# A screen of crystals that contain gallium by formation energy

The search covers 10 crystals that contain gallium, looking for a formation energy of 0.1300 eV/atom with a tolerance of 0.0200 eV/atom. Each candidate is calculated separately with PBE in VASP. The table gives the known mean atomic mass of every candidate.

| candidate | structure | mean atomic mass (u) |
|---|---|---|
| Ga4InSb2As3 | Imm2 | 86 |
| SmGa3Pd | I-4m2 | 93 |
| YGa2BN4 | Pm | 37 |
| AlGa4As5 | I-4 | 68 |
| GaTlTeSe | Amm2 | 120 |
| Al2GaInSb4 | Pm | 91 |
| Sr6GaN5 | P6_3/mcm | 55 |
| GaAuBi2 | P3m1 | 171 |
| HoAl4Ga4Fe4 | I4/mmm | 60 |
| AlGaIn2O4 | P-6m2 | 49 |

Within crystals that contain gallium, those with a higher mean atomic mass have mostly shown a higher formation energy in earlier results, and the selection follows this rule.

First, GaTlTeSe is calculated, giving a formation energy of −0.4558 eV/atom. Since the result falls short of the target, the next choice is GaAuBi2, whose mean atomic mass of 171 u is higher. It yields 0.1317 eV/atom. With this result the crystal sought is found, and no further candidates are examined.